Aim of this experiment: find the biaxial strain in the (100) plane that brings the in-plane stress of Ga2InN3 (Cm) to -5.3 GPa (tolerance 0.5 GPa). Method: SevenNet-0, as implemented in SevenNet 0.13.0. The runs can only be carried out at the following settings: -2, -1, +1 and +2 %.

At +2 %, the first calculation gives 4.9 GPa.

Known from physics: more stretching needs more tensile stress. With the current value too high, the search moves to +1 % and obtains 2.5 GPa.

A straight line through the last two runs reaches the target at about -2.2 %. The nearest available setting is -2 %, which gives -5.4 GPa.

With this, the target of -5.3 GPa is met within the tolerance, and the search stops.